Which of 12 crystals of space group Pm-3m has an elastic constant C44 of 78 GPa, within 7 GPa? The elastic constant C44 is calculated with PET-OMAD-S in UPET, one candidate at a time.

Earlier calculations give the following formation energies for the candidates.

| candidate | formation energy (eV/atom) |
|---|---|
| Ca3GeS | −0.97 |
| Ca3SiS | −0.86 |
| ZrW3N4 | −0.41 |
| TeSe7 | 0.09 |
| Sc3TiN4 | −2.05 |
| HfV3C4 | −0.52 |
| Te3Se5 | 0.05 |
| Sc3GaGe | −0.21 |
| HfV3N4 | −1.30 |
| Sc3GaC | −0.72 |
| Ca3SnS | −1.16 |
| Sc3AlN4 | −1.80 |

Earlier results for crystals of space group Pm-3m show that those with a higher formation energy mostly have a lower elastic constant C44. This guides the choice of candidates. The first candidate is TeSe7, with an elastic constant C44 of 8 GPa. The value falls short of the target, so the next candidate has a lower formation energy. HfV3C4, at −0.52 eV/atom, gives 140 GPa. The linear estimate is a formation energy of about −0.23 eV/atom. Of the remaining candidates, Sc3GaGe comes closest with −0.21 eV/atom, and it gives 22 GPa. Linear estimate: formation energy ≈ −0.36 eV/atom. Closest remaining candidate: ZrW3N4, at −0.41 eV/atom. Result: 75 GPa. This crystal matches the target value 78 GPa, so the search stops after four runs.